# A target formation energy among crystals of four elements

One of 13 crystals of four elements is to be found whose formation energy is −0.563 eV/atom, to within 0.100 eV/atom. PBE calculations in VASP treat one candidate at a time. Each candidate's mean nearest-neighbour distance, as found in earlier calculations, is given in the table.

\begin{tabular}{lrr}
\hline
candidate & structure & mean nearest-neighbour distance (Å) \\
\hline
Al2Ga2PN3 & Cm & 1.9888 \\
Ca2TiPbO6 & Amm2 & 2.0083 \\
TaSnPb2O6 & P4/mmm & 2.2026 \\
K2Zn3P2Br2 & Ima2 & 2.6130 \\
LaPb2PS6 & C2/m & 2.4566 \\
LaYTi2O6 & P4/mmm & 2.1121 \\
Ti3Nb2VN6 & Amm2 & 2.1276 \\
LiNb2AgO6 & R3 & 1.9635 \\
MnFe2Co2Ni7 & Pmmm & 2.4795 \\
ZrSiN2O & Cc & 1.7396 \\
Li2Mg2Pb2O5 & P-3m1 & 2.2259 \\
LaSc2AlO6 & R32 & 1.9680 \\
Ga3In3As2P4 & Cm & 2.4493 \\
\hline
\end{tabular}

For crystals of four elements, a larger mean nearest-neighbour distance has mostly gone with a higher formation energy in earlier results, and the choice follows this. The first candidate is MnFe2Co2Ni7. Its formation energy comes out as −0.072 eV/atom. To lower the result, the next crystal has a smaller mean nearest-neighbour distance: LaPb2PS6, 2.4566 Å, giving −0.568 eV/atom. With this result the target −0.563 eV/atom is met, and this crystal is the answer.